Calculations with PET-OMat-S in UPET 0.3.1, made one candidate at a time, are used to find which of 13 crystals of space group Cmme reaches a transverse speed of sound of 1.89 km/s, within 0.09 km/s. For each candidate, the volume per atom has already been calculated. Those values are as follows.

\begin{tabular}{lr}
\hline
candidate & volume per atom (Å³) \\
\hline
VMoGe4 & 15.2 \\
HfCoIrSi2 & 14.5 \\
Al2CoCu & 12.5 \\
Mg3SbAs & 26.6 \\
HfCoRuSi2 & 14.5 \\
LiSbSe2 & 23.5 \\
WMoSi4 & 13.6 \\
Al2CuRu & 13.5 \\
HfCoNiSi2 & 13.4 \\
ScGeBiTe4 & 32.1 \\
VMoSi4 & 13.3 \\
MnFeCo & 11.4 \\
HfCoPdSi2 & 14.6 \\
\hline
\end{tabular}

Previous results for crystals of space group Cmme suggest a useful rule: where the volume per atom is larger, the transverse speed of sound is mostly lower. The search makes use of this.

First up is VMoGe4: its transverse speed of sound comes out at 3.72 km/s.

Since the value is above the target, a crystal with a larger volume per atom comes next. Mg3SbAs, whose volume per atom is 26.6 Å³, yields 2.61 km/s.

Too high, so we turn to a larger volume per atom, choosing ScGeBiTe4 (32.1 Å³), which gives 1.91 km/s.

That settles it: this is the crystal that meets the target of 1.89 km/s.